**Finding the thickness of a film with (10-10) faces that gives Cu2Ag (P-3m1) a chosen surface energy**

Here we search for one setting. What thickness of a film with (10-10) faces brings the surface energy of Cu2Ag (P-3m1) to 1.05 J/m²? We accept any result within 0.01 J/m². The runs use UPET 0.3.1 with PET-OMat-S. Runs are possible at 4.7, 7, 9.3 and 11.7 Å, and at no other setting.

Run one, at 4.7 Å, gives 1.15 J/m². We started at the extreme setting. The value was too high. So we can only move in one direction, and 7 Å comes next. It gives 1.11 J/m². That step helped, but not enough. We take the next one in the same direction, to 9.3 Å. It returns 1.05 J/m². This is within the tolerance, and the search ends. In total we made three runs.

Here is the full list of runs. The order is the order of calculation.

| thickness (Å) | surface energy (J/m²) |
|---|---|
| 4.7 | 1.15 |
| 7 | 1.11 |
| 9.3 | 1.05 |